To find a crystal with a Young's modulus of 38 GPa, within 9 GPa, among 12 crystals that contain yttrium, we calculate the Young's modulus of the candidates one by one, with PBE in the unnamed code.

Before choosing, we list the volume per atom of each candidate, which earlier calculations have already provided.

| candidate | structure | volume per atom (Å³) |
|---|---|---|
| Y4Bi3Sb | Pm-3m | 31.249 |
| YNbBe2Si2 | P-3m1 | 14.975 |
| YNiSb | half-Heusler | 21.471 |
| YAl3N4 | Cmmm | 10.149 |
| YGaInN3 | Cc | 15.063 |
| Y2TaNbO8 | P1 | 12.201 |
| YSc2F9 | P-3m1 | 18.102 |
| YSc2AlN4 | R3m | 11.530 |
| YGaO3 | R32 | 12.404 |
| Sr2YInTe5 | Cmc2_1 | 34.902 |
| YTaGa6 | I4mm | 17.936 |
| YTaO4 | P2_1 | 12.155 |

For crystals that contain yttrium, earlier results suggest that where the volume per atom is larger, the Young's modulus is mostly lower. That points us toward the next candidate. The search begins with YGaO3, whose Young's modulus turns out to be 156 GPa. The result exceeds the target. Next comes YSc2F9, with a larger volume per atom of 18.102 Å³, and it gives 94 GPa. Treating the last two results as lying on a straight line, we expect the target near a volume per atom of 23.249 Å³. We take YNiSb, whose volume per atom of 21.471 Å³ is closest, and get 139 GPa. Contrary to the rule of thumb, YNiSb took us further from the target. The volume per atom alone does not decide the outcome, and we carry on. Since the value is too high, we pick a candidate with a larger volume per atom. That is Y4Bi3Sb, at 31.249 Å³, which yields 82 GPa. We are above the target, so we move to a larger volume per atom and take Sr2YInTe5 (34.902 Å³). The result is 40 GPa. The search is complete after five runs, since this crystal meets the requirement.